The aim is to identify which of 16 crystals of space group Cmcm has a volume per atom of 25.261 Å³, within 0.700 Å³. The volume per atom is calculated for one candidate at a time, using rev-vdW-DF2 in VASP. Each candidate is listed below together with its mean atomic mass, which is already known.

| candidate | mean atomic mass (u) |
|---|---|
| CdS | 72.2 |
| Ge2O3 | 38.7 |
| CdSe | 95.7 |
| Ge3SO6 | 34.6 |
| AlInBN3 | 32.4 |
| TiSe5 | 73.8 |
| HgSe | 139.8 |
| MoO3 | 36.0 |
| AgBiTeCl2 | 103.1 |
| Sn3SO6 | 48.4 |
| CuC2N3 | 21.6 |
| Pb2O3 | 92.5 |
| CoBr2Cl | 63.5 |
| ZrCoH3 | 30.6 |
| Pb3SeO6 | 79.7 |
| TlI | 165.6 |

In earlier results for crystals of space group Cmcm, those with a higher mean atomic mass have mostly shown a larger volume per atom. The search makes use of this relation when selecting candidates. TiSe5 is taken as the first candidate. The calculated volume per atom is 24.215 Å³. This is too low, so a crystal with a higher mean atomic mass is chosen next: Pb2O3, with a mean atomic mass of 92.5 u. It gives 15.456 Å³. Against the expected trend, Pb2O3 lies further from the target than before. The mean atomic mass evidently does not determine the result alone, and the search proceeds. Being below the target, this result points to a crystal with a higher mean atomic mass. HgSe, whose mean atomic mass is 139.8 u, gives 25.120 Å³. This is the crystal that was sought, and the search concludes here.